## Finding the biaxial strain in the (0001) plane at which WSiC2 (P3m1) reaches a target volume per atom

At what biaxial strain in the (0001) plane is the volume per atom of WSiC2 (P3m1) 10.90 Å³, to within 0.03 Å³? We find out with PBEsol calculations in the unnamed code. Runs are possible only at -3.6, -2.4, -1.2 and 0 %.

The first try uses -1.2 % and yields 11.32 Å³.

The value so far is too high. Since stretching a crystal usually gives it more volume, the next run uses -2.4 %. It gives 11.12 Å³.

A straight line through the last two results puts the target at roughly -3.7 %. At -3.6 %, the nearest setting available, the value is 10.92 Å³.

With this result inside the tolerance, the search ends. It takes three runs in all.